### Which of the films that contain titanium has the wanted surface energy: work so far

This search covers 8 films that contain titanium. The aim is a surface energy of 0.797 J/m², with a tolerance of 0.030 J/m², and the surface energy is computed with SevenNet-l3i5+D3(BJ) in SevenNet for one candidate at a time.

Earlier calculations already give the mean nearest-neighbour distance for every candidate. These values are collected here.

| candidate | crystal structure | film | mean nearest-neighbour distance (Å) |
|---|---|---|---|
| MgTiO3(001) | C2/m | 12.7 Å | 1.907 |
| MgTi2O5(001) | Cmcm | 14.8 Å | 1.864 |
| HfTiO4(001) | P2_1 | 10.2 Å | 1.932 |
| TiO2(101) | I4_1/amd | 10.5 Å | 1.871 |
| Ca2Ti2MnO8(110) | C2/m | 5.2 Å | 1.916 |
| MgHfTiO5(100) | C2/m | 10.0 Å | 1.915 |
| ZrTiO4(100) | Pmma | 5.8 Å | 1.931 |
| Ti2GeSnO8(001) | Immm | 9.8 Å | 1.900 |

Within films that contain titanium, earlier results link a larger mean nearest-neighbour distance to a higher surface energy in most cases. This relation shapes the choice of candidates.

We started with MgTiO3(001), which gives 0.961 J/m². That is too high, so the next candidate should have a smaller mean nearest-neighbour distance. We chose Ti2GeSnO8(001), whose mean nearest-neighbour distance is 1.900 Å, and it gives 0.929 J/m². Drawing a straight line through the last two results, we expect the target at a mean nearest-neighbour distance of roughly 1.871 Å. TiO2(101), with 1.871 Å, is the nearest remaining candidate and gives 0.791 J/m². The result lies close enough to 0.797 J/m², which makes this crystal the one we wanted. The search ended after three runs.